Which of the films with (11-20) faces has the wanted surface energy

A surface energy of 0.416 J/m², within 0.040 J/m², is sought among 11 films with (11-20) faces. The surface energy of each candidate is obtained separately from a MACE-MPA-0 calculation in MACE.

The following table gives, for each candidate, the mean nearest-neighbour distance obtained in earlier calculations.

```
candidate        crystal structure    film  mean nearest-neighbour distance (Å)
AlAgAu(11-20)                  R3m   4.4 Å                                 2.56
CdS(11-20)                wurtzite   6.2 Å                                 2.52
ScInO3(11-20)                  R3m   5.1 Å                                 2.02
GaInSbP(11-20)                P3m1   6.3 Å                                 2.47
TaWN2(11-20)                  P3m1   9.0 Å                                 1.98
SrCd2SbP(11-20)               P3m1   4.5 Å                                 2.76
Cs6IClO2(11-20)              P-6m2  12.2 Å                                 3.03
Tl3AsSe3(11-20)                R3m   4.9 Å                                 2.67
Ga2AsP(11-20)                  R3m   3.9 Å                                 2.36
MgTiO3(11-20)                  R-3   7.6 Å                                 1.90
MgCdSeS(11-20)                 R3m   4.2 Å                                 2.45
```

For films with (11-20) faces, earlier calculations indicate that where the mean nearest-neighbour distance is larger, the surface energy is mostly lower. This trend steers the search.

The first candidate is CdS(11-20), with a calculated surface energy of 0.339 J/m². The value is too low, which points to a smaller mean nearest-neighbour distance. The next choice, GaInSbP(11-20) at 2.47 Å, yields 0.435 J/m². With this the result falls inside the tolerance, which identifies the crystal that was looked for.